Search among crystals that contain arsenic for a target mean nearest-neighbour distance

Our aim was to identify, among 16 crystals that contain arsenic, a crystal with a mean nearest-neighbour distance of 2.62 Å to within 0.02 Å. Each candidate's mean nearest-neighbour distance was calculated in turn with MACE-MPA-0 in MACE 0.3.16. For each candidate we already had the mean atomic mass, as shown in the following table.

\begin{tabular}{lrr}
\hline
candidate & structure & mean atomic mass (u) \\
\hline
Ga2In4As5P & Cm & 84 \\
EuFe2As2 & I4/mmm & 83 \\
TaNb3As6P2 & Cm & 81 \\
GaAs & zinc blende & 72 \\
Ga3B3AsN5 & Cm & 32 \\
Al5Ga3As7P & Cm & 56 \\
Al4In2As3P3 & Cm & 55 \\
Ni2SiAs & Pmn2\_1 & 55 \\
GaB3As4 & R3m & 50 \\
Ga2In3AsN4 & Imm2 & 61 \\
AlGaAsP & R3m & 51 \\
In3AsPN & Cm & 77 \\
AlIn2As3 & Imm2 & 80 \\
TaAs & rock salt & 128 \\
Al8In2As5P5 & Cm & 49 \\
AlInAsP & P3m1 & 62 \\
\hline
\end{tabular}

The selection was guided by the trend seen earlier for crystals that contain arsenic, in which a higher mean atomic mass mostly comes with a larger mean nearest-neighbour distance.

The first candidate was In3AsPN, whose mean nearest-neighbour distance came out as 2.37 Å.

This is too low, so we turned next to a crystal with a higher mean atomic mass, namely Ga2In4As5P, whose mean atomic mass is 84 u. It gave 2.53 Å.

As that fell short of the target, TaAs followed, a crystal with a higher mean atomic mass (128 u), and it gave 2.62 Å.

This is the crystal that was sought, so the search ended here after three runs.